# Which pressure gives the wanted lattice parameter c for WMoO6 (P4/mmm)

Target: a lattice parameter c of 3.8205 Å for WMoO6 (P4/mmm), within 0.0030 Å. The setting to vary is the pressure. All runs use PET-OMat-S in UPET. The search is limited to 0, 3, 6 and 9 GPa. Runs cannot be made at any other setting.

The search starts at 9 GPa. The result is 3.7876 Å. So far the result is too low. Since pressure usually shortens the lattice parameters, the search moves to 6 GPa. That run gives 3.8035 Å. The last two runs define a straight line. It meets the target near 2.8 GPa. The run is made at 3 GPa, the nearest setting, and gives 3.8204 Å. The target is met. The search ends here, after three runs.